**Search among crystals of four elements for a target effective hole mass**

Which of 13 crystals of four elements has an effective hole mass of 1.7 mₑ, within 0.1 mₑ? To answer this, I calculated the effective hole mass of one candidate after another with r2SCAN+rVV10 in the unnamed code. Earlier calculations provide the band gap for each candidate, as listed in the following table.

```
candidate            band gap (eV)
MgZn5Te3Se3 (P3m1)            1.16
CsLiCdF4 (P4/mmm)             3.66
Mg2SiGeAs4 (I-4)              1.43
CaHfAl2O6 (P4/mmm)            2.64
PbSbS2Br (C2/m)               1.40
CsLiZnF4 (P4/mmm)             4.61
Li2Nb2PbO7 (I4/mmm)           1.99
Li4GeCO6 (C2)                 5.01
ZrHf2Pb3O9 (P-3m1)            2.87
Al2Ga3InN6 (P31m)             2.57
Al4Si4TeS3 (Pm)               1.39
Sc2TeSeS (Cm)                 0.48
RbPb2AsBr2 (P-6m2)            0.43
```

Among crystals of four elements, a larger band gap has mostly gone with a larger effective hole mass in earlier results, and I chose candidates accordingly.

1. For the first candidate, Mg2SiGeAs4, the calculation gives 0.2 mₑ.
2. To raise the result, I turned to Li4GeCO6, which has a larger band gap of 5.01 eV. Its result is 2.2 mₑ.
3. Drawing a straight line through the two most recent results gives a band gap of roughly 4.11 eV. I therefore calculated CsLiCdF4 (3.66 eV), the nearest candidate left, and obtained 1.4 mₑ.
4. From a linear estimate based on the last two results, the target corresponds to a band gap near 4.17 eV. The closest remaining candidate is CsLiZnF4, with 4.61 eV. Its result is 1.6 mₑ.

This crystal is therefore the one I was looking for.